## Search over pressure for a chosen mean nearest-neighbour distance of Sn3N4 (Fd-3m)

The target was a mean nearest-neighbour distance of 2.080 Å for Sn3N4 (Fd-3m), within 0.002 Å, reached by varying the pressure. The calculations used r2SCAN in VASP. Runs were possible only at 0, 3, 6, 9 and 12 GPa.

A first calculation at 0 GPa returned 2.123 Å.

The last value came out too high. As pressure usually brings the atoms closer together, the appropriate side was clear, and 3 GPa produced 2.111 Å.

A straight line through the two latest runs gave about 10.8 GPa for the target, so the next run was at 12 GPa, the closest available. It gave 2.080 Å.

As this lay within the tolerance, the search stopped here, having used three runs.

Below is the full sequence of runs, given in the order they were performed.

\begin{tabular}{lr}
\hline
pressure (GPa) & mean nearest-neighbour distance (Å) \\
\hline
0 & 2.123 \\
3 & 2.111 \\
12 & 2.080 \\
\hline
\end{tabular}